For TiAl3 (I4/mmm), we vary the pressure until the lattice parameter a matches 3.78 Å to within 0.01 Å, calculated with rVV10 in VASP 6.6.1. Calculations are available only at 0, 3, 6 and 9 GPa.

We start at 0 GPa and obtain 3.84 Å.

The value obtained so far is too high. It is known that pressure usually shortens the lattice parameters, so the search moves to 3 GPa and obtains 3.80 Å.

The change was in the right direction but too small. Moving further, to 6 GPa, yields 3.78 Å.

This lies within the tolerance, and the search ends after three runs.